The task is to find a crystal with an elastic constant C33 of 158.00 GPa, within 20.00 GPa, among 13 crystals of space group P-62m. The elastic constant C33 of each candidate is computed separately with PET-MAD-S 1.6 in UPET.

The table lists the volume per atom of every candidate, taken from earlier calculations.

| candidate | volume per atom (Å³) |
|---|---|
| Ti3In3Ir2 | 17.71 |
| Ta3V7C6 | 10.42 |
| Na2V3TeS6 | 18.86 |
| ScRuB | 12.97 |
| YAgGe | 20.66 |
| Rb5AgSe3 | 40.84 |
| Sc6VTe2 | 22.62 |
| ZrHf5N6 | 11.60 |
| Zr3VRu3Si2 | 16.23 |
| TaNb4VN6 | 10.58 |
| Y3Ag3SiPb2 | 23.02 |
| Ca3Ag3SbP2 | 21.61 |
| Ca3Ag3As2P | 20.88 |

Among crystals of space group P-62m, a larger volume per atom mostly goes with a lower elastic constant C33, according to earlier results. The search uses this rule.

1. For Zr3VRu3Si2, the first candidate, the calculation gives 283.71 GPa.
2. The result exceeds the target. We therefore choose Ca3Ag3SbP2, whose volume per atom is larger (21.61 Å³), and obtain 107.99 GPa.
3. From the last two results, a linear estimate gives a volume per atom of roughly 20.08 Å³. Among the candidates left, YAgGe is nearest with 20.66 Å³. The result is 145.03 GPa.

The result meets the target of 158.00 GPa, so this is the crystal that was looked for.